## Finding a crystal with a chosen effective electron mass among crystals that contain germanium

Calculations with LDA in GPAW are made for one candidate after another, to find which of 9 crystals that contain germanium has an effective electron mass of 0.25 mₑ within 0.02 mₑ. Before these calculations, the structures were relaxed with rev-vdW-DF2, which is not the method used here.

The band gap of every candidate is known from previous calculations and is tabulated as follows.

| candidate | band gap (eV) |
|---|---|
| BaGeF4 (P4/nmm) | 3.82 |
| BaGeCl4 (P4/nmm) | 2.77 |
| GeSnO2 (Cmc2_1) | 1.43 |
| Ge6Sn2SeS7 (Cm) | 0.88 |
| Ge3SnO4 (Pm) | 0.94 |
| GeSiO3 (R-3) | 2.76 |
| Sc2GeSb2Se7 (P-3m1) | 0.37 |
| Ge4TeSe3 (P4mm) | 0.35 |
| GeSnO2 (P4mm) | 0.72 |

For crystals that contain germanium, previous results indicate that the effective electron mass is mostly larger where the band gap is larger. Candidates are chosen accordingly. First, Ge3SnO4 is calculated, giving 0.61 mₑ. The result exceeds the target, so the search turns to a smaller band gap. With Ge4TeSe3, whose band gap is 0.35 eV, the value is 0.20 mₑ. The last two results, joined by a straight line, point to a band gap near 0.42 eV. The closest remaining candidate, Sc2GeSb2Se7 (0.37 eV), gives 0.26 mₑ. With the target at 0.25 mₑ, this result is close enough, and the search concludes with this crystal.